At which pressure does the effective electron mass of SiGeO4 (P2_1) come to 0.447 mₑ, within 0.006 mₑ? I answered this with PBEsol calculations in Quantum ESPRESSO. The available settings are 0, 3, 6 and 12 GPa. No runs are possible between or beyond these values.

At 6 GPa, the first run gave 0.483 mₑ.

The value is too high, and one run alone does not show the direction. A second run at 0 GPa gave 0.566 mₑ.

Wrong direction. On the other side, at 12 GPa, I got 0.449 mₑ.

Since this lies within the tolerance, no further runs were needed. The search took three runs in total.